Searching for a wanted transverse speed of sound across crystals of three elements

The task is to pick, from 14 crystals of three elements, a crystal whose transverse speed of sound is 1.873 km/s, give or take 0.100 km/s. Each candidate is calculated in turn with PET-OMAD-S, using UPET 0.3.1. Earlier calculations give us the mean nearest-neighbour distance of every candidate. These values are collected in the following table.

| candidate | mean nearest-neighbour distance (Å) |
|---|---|
| Y3TiN4 (Pm-3m) | 2.3556 |
| Ti3MoN2 (Imm2) | 2.0145 |
| Pt2BrN (P-4m2) | 2.1609 |
| TaNbRu2 (P4/mmm) | 2.6918 |
| CaAuAs (half-Heusler) | 2.8077 |
| Ca3Cd2Hg (P-3m1) | 3.2191 |
| Rb2IBr (P4/mmm) | 3.5469 |
| KCu4S3 (P4/mmm) | 2.4213 |
| LiIn2Rh (Heusler) | 2.7815 |
| AlInAs2 (R3m) | 2.5010 |
| ZnBe2Cu3 (P-3m1) | 2.3313 |
| Zr3WN4 (P-6m2) | 2.2011 |
| LuYAl6 (P4/mmm) | 2.9562 |
| TiRu6Mo (P4/mmm) | 2.6807 |

When we choose among the candidates, a pattern from earlier results helps. In crystals of three elements, those with a larger mean nearest-neighbour distance mostly have a lower transverse speed of sound.

Our first choice is Zr3WN4, and the calculation gives 3.835 km/s. The result is above the target. Moving to a larger mean nearest-neighbour distance leads to LuYAl6, whose mean nearest-neighbour distance is 2.9562 Å. The calculation gives 3.441 km/s. Since the value exceeds the target, the next candidate should have a larger mean nearest-neighbour distance. The calculation for Rb2IBr, whose mean nearest-neighbour distance is 3.5469 Å, gives 1.298 km/s. From a straight line through the two most recent results, we aim for a mean nearest-neighbour distance of about 3.3884 Å. The nearest candidate left is Ca3Cd2Hg, at 3.2191 Å, and the calculation gives 1.886 km/s. Because this result is within the tolerance, this crystal is the one we were looking for.